The aim is to find the pressure that brings the lattice parameter c of Ni3Cu3Sn2 (R3m) to 20.649 Å within 0.010 Å. We calculate this with WC in SIESTA 5.4.2. We compute this quantity only at 0, 1.5, 3, 4.5 and 6 GPa.

The first run, at 0 GPa, gives 20.779 Å. Because pressure usually shortens the lattice parameters and the present value is too high, we choose 1.5 GPa as the next setting. It gives 20.709 Å. The straight line through the two most recent points crosses the target at roughly 2.8 GPa. Running at 3 GPa, as close as the settings allow, gives 20.647 Å. The result meets the tolerance, and no further runs are needed.